Finding a suitable density among crystals of the Cu3Au type

This example searches 13 crystals of the Cu3Au type for a density of 7.95 g/cm³, within 0.60 g/cm³. Using VASP 6.6.1 with r2SCAN, we calculate the candidates one by one.

We start from the mean atomic mass, which is known for all candidates. It is listed here:

```
candidate  mean atomic mass (u)
Al3Cu                        36
Ca3S                         38
CuAu3                       164
BiSe3                       111
RbIn3                       107
ZrPt3                       169
Ti3Se                        56
In3As                       105
Pd3Os                       127
Sr3Y                         88
AlCo3                        51
In3Se                       106
RuS3                         49
```

The choice is guided by earlier results for crystals of the Cu3Au type. In these, a higher mean atomic mass mostly comes with a higher density.

First we calculate ZrPt3 and obtain 17.23 g/cm³.

Too high. Sr3Y, with a lower mean atomic mass of 88 u, comes next. It yields 2.96 g/cm³.

A linear estimate from the two most recent results suggests a mean atomic mass of roughly 116 u. The closest candidate left is BiSe3, at 111 u, which yields 7.90 g/cm³.

This matches the target within the tolerance, so this crystal is the one we were looking for.